### Crystals that contain oxygen screened for density

Which of 9 crystals that contain oxygen has a density of 5.5 g/cm³, within 0.1 g/cm³? The density is calculated with r2SCAN in VASP 6.6.1, one candidate at a time. For guidance, here is the known mean atomic mass of each candidate:

```
candidate          structure  mean atomic mass (u)
LaLuScAlO6                R3                    48
BaSnO3                   R-3                    61
KScSn2O6                Pmm2                    42
NaTi2BiO6              Fm-3m                    42
KHf2AsO6                Amm2                    57
Al4CO4                Cmc2_1                    20
LaTiO3      cubic perovskite                    47
Zr2SiSnO8               Pmmm                    38
Ta3NbO10                  P1                    57
```

We rely on a trend seen in crystals that contain oxygen. There, the density is mostly higher when the mean atomic mass is higher. The trend applies only to crystals that contain oxygen. For the first candidate, Ta3NbO10, the density is 7.8 g/cm³. The result is above the target, so we pick a crystal with a lower mean atomic mass. This is Zr2SiSnO8, with 38 u. It yields 5.5 g/cm³. This crystal meets the target. No further candidates are needed.